# On the share of I replaced by Br required for a given lattice parameter a of GeI2 (single layer)

The question is at which share of I replaced by Br the lattice parameter a of GeI2 (single layer) reaches 4.112 Å, within 0.010 Å. I approached it with PBEsol calculations in GPAW 26.7.0. Runs are possible at 0, 37.5, 50, 75 and 100 % and at no other settings.

At 0 %, the calculation gives 4.196 Å. Since the starting point was an extreme setting and the result was too high, the search can only move in one direction. The next candidate is 50 %, and it yields 4.072 Å. A straight line through the last two runs reaches the target at about 34 %. The nearest available setting is 37.5 %, which gave 4.111 Å. This meets the target within the tolerance. The search is complete after three runs.